One at a time, 8 crystals with the rock-salt structure are calculated with PET-OMat-S in UPET until one has a lattice parameter a of 5.5738 Å, within 0.0900 Å. Below are the candidates and their already known mean atomic mass.

\begin{tabular}{lr}
\hline
candidate & mean atomic mass (u) \\
\hline
PbSe & 143.09 \\
BaS & 84.70 \\
NaBr & 51.45 \\
LiC & 9.48 \\
MnN & 34.47 \\
NaI & 74.95 \\
NaCl & 29.22 \\
NaF & 20.99 \\
\hline
\end{tabular}

For crystals with the rock-salt structure, earlier results link a higher mean atomic mass with a larger lattice parameter a in most cases. That trend steers the choice of candidate.

The first candidate is NaI, with a lattice parameter a of 6.5386 Å.

Too high. The next candidate should have a lower mean atomic mass, so NaCl (29.22 u) is tried. It gives 5.6947 Å.

Linear estimate from the last two results: a mean atomic mass of about 22.67 u. The closest remaining candidate is NaF, at 20.99 u. It gives 4.6946 Å.

The search ended without a match. The results so far and the rule guiding the search put the mean atomic mass of the wanted crystal between 20.99 u and 29.22 u. No untried candidate falls in that range. The closest result was that of NaCl, at 5.6947 Å.